The mean nearest-neighbour distance of 11 crystals of space group R3m that contain nitrogen is computed candidate by candidate at the LDA level in SIESTA 5.4.2 until a value of 2.1459 Å within 0.0300 Å is obtained. The following table gives the mean atomic mass of each candidate, which is known in advance.

```
candidate	mean atomic mass (u)
Y3Sc3InN7	43.9
LiGaNCl	31.5
B2PN	16.7
YSc2Ga2N5	38.8
TiMoN	52.6
TiNbCN	41.7
BN	12.4
B2SbN	39.3
ScAlIn2N4	44.7
B2AsN	27.6
BiSbAsN	104.9
```

The choice of candidates is guided by earlier results for crystals of space group R3m that contain nitrogen, in which those with a higher mean atomic mass mostly show a larger mean nearest-neighbour distance.

Calculation of the first candidate, B2AsN, gives 1.7069 Å.

Since this result is too low, a crystal with a higher mean atomic mass is selected next: ScAlIn2N4, with 44.7 u, which gives 2.1973 Å.

The target is estimated at a mean atomic mass of about 42.9 u by a straight line through the last two points, and Y3Sc3InN7, with 43.9 u, is the closest remaining choice. It gives 2.3012 Å.

The value obtained for Y3Sc3InN7 does not follow the expected trend, suggesting that factors other than mean atomic mass play a role. Further candidates are calculated. As the result is too high, YSc2Ga2N5 is calculated next, its mean atomic mass of 38.8 u being lower. It yields 2.1931 Å.

As the result is too high, LiGaNCl is calculated next, its mean atomic mass of 31.5 u being lower. It yields 2.1329 Å.

This crystal is therefore the one sought, and the search was ended after five runs.